Among 11 crystals that contain magnesium, which one has a mean nearest-neighbour distance of 2.051 Å, within 0.040 Å? We calculate the mean nearest-neighbour distance one candidate at a time with r2SCAN in the unnamed plane-wave code. To guide the choice, this is the mean atomic mass of every candidate, already known:

| candidate | mean atomic mass (u) |
|---|---|
| CaMg2Te3 (P-3m1) | 78.58 |
| Mg3ZrSn2O9 (P-3m1) | 36.37 |
| MgCd2HgSe4 (I-42m) | 95.70 |
| Mg5Te2S3 (R3m) | 47.29 |
| Mg2Sc6O (Fm-3m) | 37.15 |
| Mg2ZnSi3N6 (Cm) | 23.52 |
| Mg6AlSn (P-6m2) | 36.44 |
| MgFeF4 (Cmmm) | 26.02 |
| MgZnS2 (P3m1) | 38.45 |
| Mg2SeS (P3m1) | 39.91 |
| Mg2SeS (R3m) | 39.91 |

So, going by earlier results for crystals that contain magnesium, a higher mean atomic mass mostly means a larger mean nearest-neighbour distance, and that is how the candidate is chosen.

We start with Mg2SeS (R3m), and its mean nearest-neighbour distance comes out as 2.483 Å. The value lies above the target. A crystal with a lower mean atomic mass should help, so MgFeF4 (26.02 u) is next, giving 1.986 Å. We're below the target, so we pick Mg3ZrSn2O9, whose mean atomic mass of 36.37 u is higher. That gives 2.060 Å. That settles it: this crystal is the one we were looking for.